This search runs through 8 films with (10-10) faces, one PBE calculation in CP2K 2026.2 at a time, until an ionisation energy of 3.74 eV, within 0.09 eV, turns up. The structures come from an earlier relaxation with PBEsol. The table below shows the band gap of every candidate, taken from earlier calculations.

| candidate | crystal structure | film | band gap (eV) |
|---|---|---|---|
| AlN(10-10) | wurtzite | 8.1 Å | 2.7 |
| Cd3Hg3TeSe2S3(10-10) | P31m | 19.3 Å | 0.5 |
| BP(10-10) | wurtzite | 11.0 Å | 0.6 |
| Sc2InN3(10-10) | P-3m1 | 8.4 Å | 0.2 |
| CdS(10-10) | wurtzite | 7.2 Å | 1.7 |
| ZrSiC2(10-10) | P6_3mc | 8.5 Å | 0.2 |
| ScGa2InO6(10-10) | P-3m1 | 5.7 Å | 2.1 |
| Ge(10-10) | P6_3/mmc | 10.4 Å, H-capped | 0.7 |

Earlier results for films with (10-10) faces show that those with a larger band gap mostly have a higher ionisation energy as well. This trend guides the choice of candidates.

We begin with Cd3Hg3TeSe2S3(10-10), which gives 5.37 eV. That is too high, so we pick a crystal with a smaller band gap: Sc2InN3(10-10), with 0.2 eV. It gives 3.71 eV. That matches the target of 3.74 eV, and the search ends after two runs.